The task is to find the biaxial strain in the (100) plane at which YSc2AlN4 (Cm) has a volume per atom of 11.56 Å³. A result within 0.03 Å³ counts. We use PET-OMAD-S in UPET 0.3.1. Our choice is limited to -1.5, -0.75, 0, +0.75 and +1.5 %. Any other setting is outside what we can compute.

We start at 0 %. The result is 11.34 Å³. Physics tells us that stretching a crystal usually gives it more volume. The value is too low, so we step to +0.75 %. The result is 11.47 Å³. Fit a straight line to the last two points. The target falls at roughly +1.27 %. So we run at +1.5 %, the nearest setting. We get 11.61 Å³. The search ends without a match. Settings +0.75 % and +1.5 % are neighbours, and the target of 11.56 Å³ falls between their results. Neither result is close enough. The nearer one is +1.5 %, at 11.61 Å³. Drawing a straight line between them, we would expect the target at about +1.23 %.